Which biaxial strain in the (0001) plane brings the volume per atom of MnBi2Te2Se2 (R3m) to 27.877 Å³? We accept results within 0.040 Å³. Each run is done with MACE at the MACE-MPA-0+D3(BJ) level. Runs can be done at -1, 0, +1 and +2 % and nowhere else. Any answer has to come from one of these settings.

We start at +2 %. The result is 28.697 Å³.

The search stands at a value that is too high. It is known that stretching a crystal usually gives it more volume. Following that, the next setting is +1 %. It gives 28.433 Å³.

A linear estimate from the last two points puts the target near −1.1 %. We run −1 %, the closest setting. It gives 27.864 Å³.

This matches 27.877 Å³ within the tolerance. No further runs are needed.